At what biaxial strain in the (001) plane does the volume per atom of MnAl2FeSn2 (P-4m2) reach 17.20 Å³ within 0.04 Å³? Runs with MACE-MPA-0 in MACE settle this. Calculations are available only at -3.6, -2.4, -1.2 and 0 %, so the answer must be chosen from these settings.

At 0 %, the starting point, the result is 17.50 Å³. The value so far is too high. Since stretching a crystal usually gives it more volume, the next run uses -1.2 %, which gives 17.22 Å³. This agrees with the target of 17.20 Å³ within the tolerance, so the search ends after two runs.